Sn6As3P (R-3m): finding the pressure that gives a chosen lattice parameter c

This section determines the pressure at which Sn6As3P (R-3m) attains a lattice parameter c of 11.565 Å, with a tolerance of 0.005 Å. All runs use PBEsol in the unnamed plane-wave code. Calculations can be run only at the settings 0, 0.5, 1 and 2 GPa.

A first calculation at 1 GPa gives 11.608 Å. The current value is too high. Since pressure usually shortens the lattice parameters, the setting should move accordingly. The next run uses 2 GPa. Its value is 11.565 Å. This value is close enough to the target of 11.565 Å. No further run is needed.